Finding the share of Mg replaced by Ca that gives MgHgO2 (R-3m) the wanted lattice parameter a

For MgHgO2 (R-3m) we search for the share of Mg replaced by Ca that gives a lattice parameter a of 3.335 Å within 0.020 Å. Each run is a MACE-MPA-0+D3(BJ) calculation in MACE. Only 0, 33.3, 66.7 and 100 % are available as settings for a run.

Our first setting is 66.7 %. It gives 3.448 Å. Above target. To learn which way the value moves, we run at 100 % as well and obtain 3.575 Å. A linear estimate from the last two runs points to about 37 %. We run at the closest available setting, 33.3 %, and get 3.327 Å. This is close enough to the target of 3.335 Å, and the search stops after three runs.

To keep the record complete, every run described above appears in the table below, earliest first.

| share replaced (%) | a (Å) |
|---|---|
| 66.7 | 3.448 |
| 100 | 3.575 |
| 33.3 | 3.327 |